Dependence of the electron affinity of ThSiO4 (I4_1/amd) on thickness of a film with (110) faces

For ThSiO4 (I4_1/amd), the thickness of a film with (110) faces is sought that gives an electron affinity of 2.53 eV, with a tolerance of 0.01 eV. All runs use r2SCAN in the unnamed plane-wave code. Calculations can be carried out at the following settings only: 5, 7.6, 10.1 and 12.6 Å.

Run 1, at 12.6 Å, gives 2.50 eV.

Since the result at the extreme setting was already too low, the search continues on the one remaining side with 7.6 Å, which gives 2.62 eV.

Between 7.6 Å and 12.6 Å the result passes the target. The intermediate setting 10.1 Å gives 2.53 eV.

The value is within the tolerance, which ends the search after three runs.

All calculations performed are summarised in the following table, in chronological order.

| thickness (Å) | electron affinity (eV) |
|---|---|
| 12.6 | 2.50 |
| 7.6 | 2.62 |
| 10.1 | 2.53 |